Using VASP with r2SCAN, a series of runs is made to locate the pressure at which the mean nearest-neighbour distance of K4VBiCl12 (R-3m) matches 2.6397 Å to within 0.0070 Å. The set of permitted settings is limited to 0, 1.5, 3 and 6 GPa, and any run must use one of these.

The first run, at 0 GPa, gives 2.6842 Å. It is known that pressure usually brings the atoms closer together. With the present value too high, the search therefore moves to 1.5 GPa, which returns 2.6592 Å. Fitting a straight line to the last two results puts the target at roughly 2.7 GPa. The closest setting that can be used is 3 GPa, and it gives 2.6258 Å. Between the adjacent settings 1.5 GPa and 3 GPa the result crosses 2.6397 Å, but neither result is within tolerance, so no available setting qualifies. The closest is 3 GPa (2.6258 Å). Interpolating linearly between them gives an estimate of about 2.4 GPa.

The runs described above are listed in the table below in the order in which they were carried out.

| pressure (GPa) | mean nearest-neighbour distance (Å) |
|---|---|
| 0 | 2.6842 |
| 1.5 | 2.6592 |
| 3 | 2.6258 |